### Effective hole mass across crystals that contain lead: search for a target value

Sought here is a crystal among 14 crystals that contain lead with an effective hole mass of 0.54 mₑ, within 0.06 mₑ. Values come from SCAN in VASP 6.6.1, one candidate at a time.

Listed below is the band gap for each candidate, taken from earlier calculations.

| candidate | band gap (eV) |
|---|---|
| Sr3PbO4 (Pm-3m) | 1.74 |
| CsPbI2Br (P4/mmm) | 1.57 |
| RbPbBr3 (Pnma) | 3.10 |
| LaTiAlPbO6 (F-43m) | 2.96 |
| RbPbI2Br (P4/mmm) | 1.55 |
| BaZr2PbO6 (Amm2) | 3.96 |
| Sr2ZrPbO6 (Fm-3m) | 2.91 |
| Pb2SeSO6 (Pm) | 3.38 |
| HfTiPb2O6 (P4mm) | 2.76 |
| RbPbBr3 (cubic perovskite) | 1.89 |
| Ba2TiPbO6 (P4/mmm) | 1.05 |
| Pb4Se3S (P-6m2) | 1.33 |
| PbTe (rock salt) | 0.92 |
| CsPbCl3 (cubic perovskite) | 2.30 |

The choice is guided by earlier results for crystals that contain lead: where the band gap is larger, the effective hole mass is mostly larger too.

For Pb2SeSO6, the first candidate, the effective hole mass is 1.91 mₑ. Above target, so the search moves to a smaller band gap: RbPbI2Br at 1.55 eV gives 0.14 mₑ. Linear estimate: a band gap near 1.96 eV. The closest remaining candidate is RbPbBr3 (cubic perovskite) at 1.89 eV, which yields 0.16 mₑ. Since the result falls short of the target, CsPbCl3 follows, with a larger band gap of 2.30 eV, and yields 0.20 mₑ. With the value too low, Sr2ZrPbO6 is tried next for its larger band gap of 2.91 eV. Result: 1.30 mₑ. From the last two results, a straight line points to a band gap near 2.49 eV. Running HfTiPb2O6, at 2.76 eV, gives 0.54 mₑ. With a result matching 0.54 mₑ, this crystal is the one looked for. It took six runs.